Which of 8 crystals of space group P4/mmm has an elastic constant C33 of 175.94 GPa, within 9.00 GPa? To answer this, the elastic constant C33 is computed for each candidate in turn, with vdW-DF-cx in SIESTA 5.4.2.

The table below lists the mean nearest-neighbour distance of each candidate as obtained in earlier calculations.

| candidate | mean nearest-neighbour distance (Å) |
|---|---|
| Sc2AlInN4 | 2.12 |
| Li2SnPb | 3.03 |
| TiPbSO2 | 2.23 |
| YPbPTe | 3.04 |
| YPbPS | 2.89 |
| RbSr3AsSe2 | 3.08 |
| Sc2AlGaN4 | 2.14 |
| KLaSn2O6 | 2.21 |

For crystals of space group P4/mmm, a larger mean nearest-neighbour distance has in earlier results usually been accompanied by a lower elastic constant C33. The next candidate was selected accordingly.

For the first candidate, KLaSn2O6, the elastic constant C33 comes out as 290.14 GPa. Since the result is too high, YPbPS is chosen next for its larger mean nearest-neighbour distance of 2.89 Å. Its calculated value is 173.29 GPa. As the result lies within the tolerance, the search ended with this crystal.